This section asks which of 11 crystals that contain hafnium reaches a density of states near the Fermi level of 0.802 states/eV per atom, to within 0.030 states/eV per atom. Candidates are calculated one by one with PBEsol in SIESTA 5.4.2. The candidates are listed below together with their mean nearest-neighbour distance. Each value is taken from earlier calculations.

| candidate | mean nearest-neighbour distance (Å) |
|---|---|
| Zr3HfSi4 (Pm) | 2.59 |
| HfN (rock salt) | 2.25 |
| HfMoSi (P-62m) | 2.61 |
| LaHfCoAu (Amm2) | 2.58 |
| HfTiC2 (Pmmn) | 2.20 |
| Hf2TiC3 (I4/mmm) | 2.21 |
| ZrHf3N4 (Cmmm) | 2.24 |
| Zr2HfCN2 (Immm) | 2.27 |
| HfSi (Cmmm) | 2.72 |
| Zr2HfC3 (I4/mmm) | 2.32 |
| Hf6AlBSb (P-6) | 2.70 |

Within crystals that contain hafnium, earlier results show a trend. Those whose mean nearest-neighbour distance is larger mostly have a density of states near the Fermi level that is higher. This trend guides which candidate is taken next.

The first candidate is HfN. Its density of states near the Fermi level comes out as 0.297 states/eV per atom. A result that is too low calls for a larger mean nearest-neighbour distance. The candidate HfMoSi has 2.61 Å. It yields 1.024 states/eV per atom. Since the result is too high, LaHfCoAu is chosen next for its smaller mean nearest-neighbour distance of 2.58 Å. It yields 0.819 states/eV per atom. The target was 0.802 states/eV per atom, and this result lies within the tolerance. This crystal is therefore the one that was sought.